To find the pressure that gives ZnO (rock salt) a band gap of 0.949 eV within 0.010 eV, I ran a series of LDA calculations with PySCF. The crystal structures were relaxed beforehand with a different method, PBEsol. I could run the calculations only at the following settings: 0, 3, 6 and 12 GPa.

The starting point was 0 GPa, where the value came out as 0.805 eV.
At the extreme setting used first, the result came out too low. This left settings on one side only, and the following run, at 3 GPa, gave 0.880 eV.
According to a linear estimate, the target lies at about 5.8 GPa. The run at 6 GPa, as close to this as the settings allow, gave 0.952 eV.
The run at 6 GPa gave 0.952 eV, which meets the target of 0.949 eV.